**Candidate search for a specified Debye temperature among crystals of space group P-4m2**

Among 12 crystals of space group P-4m2, a crystal with a Debye temperature of 205.6 K, within 10.0 K, was sought. Candidates were calculated one after another using PET-MAD-S 1.6 in UPET.

Values of mean atomic mass, available in advance for all candidates, are listed here.

| candidate | mean atomic mass (u) |
|---|---|
| CdPbAs2 | 117 |
| Ga2AsP | 61 |
| Al2SbP | 52 |
| Al3Ga3Cu2 | 52 |
| Cu2NF | 40 |
| In4Sb3N | 105 |
| GaInN2 | 53 |
| GeSn2C | 81 |
| Al2AsP | 40 |
| In2AsP | 84 |
| GaAlN2 | 31 |
| InAlN2 | 42 |

The choice was guided by earlier results for crystals of space group P-4m2: in most of them, a higher mean atomic mass came with a lower Debye temperature. The first candidate was CdPbAs2, with a Debye temperature of 181.7 K. To bring the value up toward the target, In2AsP was taken next for its lower mean atomic mass of 84 u. The result was 253.2 K. A straight line through the last two results gave about 106 u for the mean atomic mass at the target. The candidate left closest to this was In4Sb3N, at 105 u, and it gave 206.2 K. This crystal was within the tolerance of the target, and the search ended after three runs.